# Search among crystals that contain caesium for a chosen volume per atom

The target is a volume per atom of 20.4 Å³, with a tolerance of 1.0 Å³. The candidates are 12 crystals that contain caesium. The volume per atom comes from SevenNet-l3i5 calculations in SevenNet 0.13.0, one crystal at a time.

The table below gives the known mean atomic mass of every candidate.

| candidate | mean atomic mass (u) |
|---|---|
| CsPbCl3 (cubic perovskite) | 89.3 |
| CsRb3ICl3 (Pm-3m) | 77.8 |
| CsNaAu2 (P4/mmm) | 137.5 |
| Cs3IO (P6_3/mmc) | 108.3 |
| CsRbTiCl6 (F-43m) | 53.2 |
| Cs3NbO8 (I-42m) | 51.6 |
| CsCdH3 (cubic perovskite) | 49.7 |
| Cs2CdCl2F2 (I4/mmm) | 69.6 |
| Cs4AgF5 (C2/m) | 73.5 |
| Cs2AgSbBr6 (Fm-3m) | 97.5 |
| CsLaIrO4 (I4mm) | 75.4 |
| Cs2IrI3Cl3 (R3m) | 105.0 |

For crystals that contain caesium, the mean atomic mass and the volume per atom mostly rise together. Earlier results show this. The choice of the next candidate follows it.

The search starts with CsRb3ICl3. The result is 43.6 Å³.

Above the target. The search turns to CsCdH3, whose mean atomic mass is 49.7 u, a lower value. Its result is 16.3 Å³.

The last two points, joined by a straight line, reach the target near a mean atomic mass of 53.9 u. CsRbTiCl6 is the nearest candidate left (53.2 u). It gives 31.5 Å³.

Too high. Cs3NbO8 is chosen next for its lower mean atomic mass of 51.6 u. The result is 20.4 Å³.

The crystal meets the target. No further candidates are needed.